Which of 14 crystals of space group I4/mmm that contain silver has an elastic constant C13 of 147.4 GPa, within 4.0 GPa? To answer this, the elastic constant C13 was calculated for one candidate at a time with PBEsol in VASP 6.6.1.

Each candidate's formation energy has been obtained in earlier calculations. The values are summarised in the following table.

```
candidate  formation energy (eV/atom)
Ta2Ag3                          0.275
Ti2Ag                          -0.080
Ag3Cl2F                        -0.569
SrAg2Ge2                       -0.382
ScAg2                          -0.333
Ag3IBr2                        -0.352
Ag3Pt                           0.020
Mg2Ag                          -0.174
InCuAg2                         0.005
Ag3BrCl2                       -0.401
BaAg2Se2                       -0.880
Co2Ag                           0.271
Li3Ag                          -0.131
AgAuSn                         -0.133
```

In earlier results for crystals of space group I4/mmm that contain silver, a higher formation energy usually came with a higher elastic constant C13. Candidates were selected with this in mind.

First in line is Ag3Pt, yielding 139.5 GPa. Below target. Next is Co2Ag, chosen for its higher formation energy (0.271 eV/atom), with the result 146.5 GPa. Because this result lies within the tolerance, this crystal is the one sought, identified after two runs.